# Target heat capacity at 300 K: a search among crystals that contain arsenic

Which of 11 crystals that contain arsenic has a heat capacity at 300 K of 24.5 J/(K·mol of atoms), within 0.2 J/(K·mol of atoms)? The heat capacity at 300 K is calculated for one candidate at a time, with PBEsol in Quantum ESPRESSO. Table of volumes per atom, one per candidate, from earlier calculations:

```
candidate    structure  volume per atom (Å³)
KHgAs         P6_3/mmc                29.322
RuAs2             Pnnm                16.620
InAs       zinc blende                28.239
MgSiAsP     I2_12_12_1                21.969
InB3As4          P-43m                16.954
TiAs         NiAs type                17.149
AlIn3As4         P-43m                26.725
NaMgAs          P4/nmm                22.812
Ga2AsN           P-4m2                16.394
GaAs       zinc blende                22.694
AlBAs2             R3m                18.089
```

Earlier results for crystals that contain arsenic show a trend. Those with a larger volume per atom mostly have a higher heat capacity at 300 K. This guides the choice of the next candidate.

1. Starting candidate: GaAs, with 23.3 J/(K·mol of atoms).
2. The result is below the target. AlIn3As4 has a larger volume per atom (26.725 Å³) and is tried next. It gives 23.4 J/(K·mol of atoms).
3. The value is too low, so the search moves to a larger volume per atom. KHgAs has 29.322 Å³, and its result is 25.0 J/(K·mol of atoms).
4. By a straight line through the last two points, the target lies at a volume per atom of about 28.510 Å³. The next pick is InAs (28.239 Å³), which gives 23.8 J/(K·mol of atoms).

Search ended without a match. From the results so far and the search rule, the wanted crystal should have a volume per atom between 28.239 Å³ and 29.322 Å³. No untried candidate has a volume per atom in that range. Closest result: KHgAs, at 25.0 J/(K·mol of atoms).